The task is to find the biaxial strain in the (100) plane at which ScGaInN3 (Cm) has a mean nearest-neighbour distance of 2.022 Å, within 0.001 Å, using PET-OMAD-S calculations in UPET 0.3.1. Not every setting is open to calculation. Runs can be carried out at -1.6, -0.8, 0, +0.8 and +1.6 % only.

At +1.6 %, the starting point, the result is 2.037 Å.

It is well established that stretching a crystal usually moves its atoms apart. Given that the current value is too high, 0 % is the natural next choice, and it yields 2.027 Å.

The last two points, joined by a straight line, suggest about -0.80 %. Taking the nearest setting, -0.8 %, the result is 2.022 Å.

With that, the target of 2.022 Å is met within the tolerance after three runs.